I wanted to know at which share of Tl replaced by Cs the volume per atom of Tl2SnCl6 (Fm-3m) would come to 27.7 Å³, within 0.2 Å³. This was worked out with PBEsol calculations in the unnamed code. Because runs were possible at 0, 25, 50, 75 and 100 % only, the search was restricted to this set of settings.

The search began at 50 %, with a result of 28.7 Å³. The value was above the target. Since one run could not show the direction, a second run was made at 0 %, which gave 26.8 Å³. A straight line through the last two runs reached the target at about 24 %. The nearest available setting was 25 %, which gave 27.7 Å³. This result was close enough to the target of 27.7 Å³, and the search was stopped after three runs.